# Finding a crystal with a set band gap among crystals that contain tin

Candidates: 13 crystals that contain tin. Target band gap: 3.210 eV, within 0.100 eV. Method: MS2 in VASP, one candidate at a time.

Earlier calculations give the volume per atom of each candidate:

```
candidate	structure	volume per atom (Å³)
SnF2	fluorite	16.09
Ge4Sn	I-4m2	25.20
Sr2TiSnO6	P4/mmm	12.72
ScPt2Sn	Heusler	17.42
SnPbO3	P4mm	13.61
Ni5CuSn6	P-3m1	16.82
InPd6Sn	Fm-3m	15.67
ScTaSn2O6	P4/mmm	13.21
TaInSn2O6	P4/mmm	13.58
Ti3Sn	Cu3Au type	17.66
ZrPtSn	half-Heusler	21.24
Si3Ge5Sn2	I-4m2	24.03
CsSnI2Br	P4/mmm	45.00
```

The choice is guided by earlier results for crystals that contain tin. There, a larger volume per atom usually means a smaller band gap.

First up: SnPbO3, with a calculated band gap of 1.705 eV. The value lies below the target. A candidate with a smaller volume per atom is needed. Sr2TiSnO6, at 12.72 Å³, gives 3.268 eV. This crystal meets the target of 3.210 eV. The search stops.